### Target volume per atom for GaIn3P4 (Cm): search over biaxial strain in the (100) plane

At which biaxial strain in the (100) plane does the volume per atom of GaIn3P4 (Cm) come to 25.18 Å³, within 0.04 Å³? Calculations with PBE in VASP are used to answer this. Calculations are available only at the following settings: -1, -0.5, 0, +0.5 and +1 %.

A first calculation at -1 % gives 24.61 Å³. It is known that stretching a crystal usually gives it more volume. As the value was too low, the search moved to -0.5 %, and the result was 24.80 Å³. From a straight line through the two latest runs, the target lies at about +0.50 %. The nearest setting available is +0.5 %. It gives 25.18 Å³. This meets the target within the tolerance. In total, three runs were needed.